Finding the strain along [001] under uniaxial stress that gives Si3Ge (Cmcm) the density I want

The question is at which strain along [001] under uniaxial stress the density of Si3Ge (Cmcm) reaches 3.08 g/cm³, within 0.01 g/cm³, and r2SCAN calculations in GPAW are used to find it. The choice is restricted to 0, +1.5, +3 and +4.5 %, since those are the only settings at which runs can be made.

Starting at 0 %, the calculation yields 3.13 g/cm³. Because stretching a crystal usually lowers its density, a result that is too high points toward +1.5 %. Running that setting gives 3.10 g/cm³. A straight line through the last two runs reaches the target at about +2.5 %. The nearest available setting is +3 %, which gives 3.07 g/cm³. That falls within the tolerance, so no further runs are needed.